Aim: find which of 13 crystals that contain calcium reaches a band gap of 6.22 eV, give or take 0.20 eV. Method AM05, program Quantum ESPRESSO 7.5, one crystal at a time. The structures were relaxed beforehand with PBEsol, not with the method used here.

The candidates with their known mean atomic mass:

| candidate | mean atomic mass (u) |
|---|---|
| CaAuAs (P6_3mc) | 104 |
| CaPbC2O6 (R-3) | 37 |
| CaSO4 (Cmcm) | 23 |
| CaCdC2O6 (R-3) | 27 |
| CaZnCdSe3 (P3m1) | 76 |
| Ca2Y2Sb2C (P-6m2) | 73 |
| CaMgTe2 (P3m1) | 80 |
| Ca2Sb (I4/mmm) | 67 |
| Ca3P2 (P-3m1) | 36 |
| BaCa2Ti3O9 (Cmmm) | 34 |
| CaTiPbBiO6 (F-43m) | 60 |
| CaMg2As2 (P-3m1) | 48 |
| CaLaBi (I4/mmm) | 129 |

Earlier results for crystals that contain calcium show that those with a higher mean atomic mass mostly have a smaller band gap. I use this to choose the next candidate.

Run 1 is BaCa2Ti3O9, giving 1.82 eV.

The result is too low. Next is CaSO4, with a mean atomic mass of 23 u, which is lower. It gives 6.20 eV.

It matches 6.22 eV within the tolerance, so this is the crystal I wanted.